Using r2SCAN in VASP, the density of 12 crystals with the spinel structure is calculated one at a time until one comes to 7.07 g/cm³, within 0.10 g/cm³.

For every candidate the mean atomic mass is already available, as shown in the following table.

| candidate | mean atomic mass (u) |
|---|---|
| Cr2CuS4 | 42.25 |
| GeNi2O4 | 36.29 |
| ZnCu2O4 | 36.64 |
| ZnAl2O4 | 26.19 |
| Ga2CoO4 | 37.48 |
| LiV2O4 | 24.69 |
| Al2CuO4 | 25.93 |
| Sc2CdO4 | 38.05 |
| TiFe2O4 | 31.94 |
| MnRh2O4 | 46.39 |
| CaIn2O4 | 47.67 |
| CuRh2Se4 | 83.61 |

The choice was guided by earlier results for crystals with the spinel structure, where those with a higher mean atomic mass mostly had a higher density.

The first candidate was Ga2CoO4, with a density of 5.98 g/cm³.

The value is too low, so the next choice was CaIn2O4, whose mean atomic mass is higher at 47.67 u. It came out at 5.50 g/cm³.

The result for CaIn2O4 did not follow the rule of thumb and moved away from the target. The mean atomic mass is clearly not the only thing that matters, so I kept going. Since the result is below the target, I moved to a higher mean atomic mass and took CuRh2Se4 (83.61 u), which gave 7.10 g/cm³.

Since that is close enough to 7.07 g/cm³, this crystal is the one the search was meant to find, and the search ends after three runs.